To find the biaxial strain in the (0001) plane that gives ScTaC2 (R-3m) a minimum optical phonon frequency of 188.9 cm⁻¹ within 0.6 cm⁻¹, I ran PET-OMAD-S calculations in UPET. Settings other than -0.8, 0, +0.8 and +1.6 % cannot be run.

The first setting is 0 %. The result is 192.9 cm⁻¹.
The value is too high. With only one run the direction is unknown, so I tried +1.6 %, which gives 185.1 cm⁻¹.
A linear estimate through the last two runs gives about +0.82 %. +0.8 % is the nearest setting there, with 188.6 cm⁻¹.
This meets the target of 188.9 cm⁻¹ within the tolerance, and the search stops after three runs.